The question is which of 8 crystals of space group I4/mmm that contain gallium has a shear modulus of 21 GPa, within 5 GPa. The shear modulus was calculated for one candidate at a time, with PET-MAD-S 1.6 in UPET.

The mean nearest-neighbour distance of each candidate is known from earlier calculations and is listed below.

```
candidate	mean nearest-neighbour distance (Å)
Na2Ga3	2.74
GaPb4	3.32
Ga2InN3	2.08
Sc2GaN3	2.14
Sc3GaN4	2.19
KNaGa3	2.83
Sc2AlGaN4	2.07
V2Ga	2.58
```

Among crystals of space group I4/mmm that contain gallium, a larger mean nearest-neighbour distance has generally gone together with a lower shear modulus in earlier results. The selection here is guided accordingly. The calculation for V2Ga, the first candidate, gives 56 GPa. The value is too high. Moving to a larger mean nearest-neighbour distance, the next candidate was KNaGa3, with 2.83 Å, and it gave 19 GPa. With this result, the crystal sought has been found, after two runs.